Which of 14 crystals that contain copper has a maximum zone-centre phonon frequency without LO shift of 240 cm⁻¹, within 20 cm⁻¹, is determined with PBEsol in VASP 6.6.1, the maximum zone-centre phonon frequency without LO shift being calculated for one candidate at a time.

The mean nearest-neighbour distance of each candidate is known from earlier calculations and is listed below.

| candidate | mean nearest-neighbour distance (Å) |
|---|---|
| LiCuBrF (P3m1) | 2.07 |
| Al5Cu (P-3m1) | 2.70 |
| CoCu (P-3m1) | 2.43 |
| Cu4BrN (P-43m) | 1.87 |
| CsCuCl2 (Cmcm) | 2.54 |
| ScInCu2O4 (C2/m) | 1.90 |
| AlNiCuRh (Pmm2) | 2.53 |
| K5CuSb2 (R-3m) | 3.14 |
| InCu4Pd (F-43m) | 2.55 |
| Ti2AlCuO6 (R3) | 1.90 |
| Ti2AlCu (Pmmm) | 2.60 |
| Cu2AgRu (I-4m2) | 2.65 |
| TiCu (P4/nmm) | 2.57 |
| MgCuNF (P3m1) | 1.87 |

The choice is guided by earlier results for crystals that contain copper, in which those with a larger mean nearest-neighbour distance mostly have a lower maximum zone-centre phonon frequency without LO shift.

1. Ti2AlCu is calculated first and yields 344 cm⁻¹.
2. As the value is too high, Al5Cu is calculated next, its mean nearest-neighbour distance being larger at 2.70 Å. The result is 323 cm⁻¹.
3. Linear estimation from the last two results gives a mean nearest-neighbour distance of about 3.10 Å. The nearest remaining candidate, K5CuSb2 (3.14 Å), is calculated and gives 242 cm⁻¹.

This crystal matches the target of 240 cm⁻¹, and the search is stopped.